### The volume per atom that gives Co (fcc) a chosen pressure

For Co (fcc), the pressure depends on volume per atom. The aim is a value of -8 GPa, within 2 GPa. The calculations are done with revPBE in VASP. The settings at which a calculation may be performed are restricted to 9.673, 10.515, 10.935, 11.356 and 11.776 Å³.

A first calculation at 11.776 Å³ gives -20 GPa. So far the result was too low. It is known that a smaller volume means a higher pressure. That pointed to 11.356 Å³ as the next setting. The run gave -15 GPa. The last two runs give a straight line. That line hits the target at roughly 10.77 Å³. So the next run is at 10.935 Å³. It yields -9 GPa. The target is met within the tolerance. That ends the search after three runs.